### Finding the share of Mg replaced by Ba that gives MgS (rock salt) a chosen Young's modulus

What share of Mg replaced by Ba brings the Young's modulus of MgS (rock salt) to 75.3 GPa? We accept anything within 3.0 GPa and find it with PBEsol calculations in VASP. The settings we can run are 0, 25, 50, 75 and 100 %, and those are the only ones available to us.

At 75 %, our first calculation comes out at 69.0 GPa. The result is too low, and we need a second point to know which way to move. At 100 % we get 65.7 GPa. A straight line through the last two runs reaches the target at about 27 %. The nearest setting we can use is 25 %, and it gives 93.3 GPa. The target lies between the results at 25 % and 75 %, so we try 50 %, which sits between them. It gives 76.5 GPa. This result is close enough to the target of 75.3 GPa, which ends the search. Interpolating between the runs, the value of exactly 75.3 GPa would sit at about 54.0 %.